Which pressure gives AlCu3 (Fm-3m) a lattice parameter a of 5.6075 Å? A deviation of up to 0.0100 Å is accepted. The lattice parameter a is calculated with PBEsol in the unnamed plane-wave code. The available settings are 0, 5, 10, 15 and 20 GPa. No others can be computed.

The first run, at 0 GPa, gives 5.7670 Å. The value so far is too high. Since pressure usually shortens the lattice parameters, the next setting is 10 GPa. It gives 5.6574 Å. A linear estimate from the last two points gives about 14.6 GPa. We run the closest available setting, 15 GPa, and get 5.6122 Å. The target is 5.6075 Å, and this result lies within the tolerance. We stop here.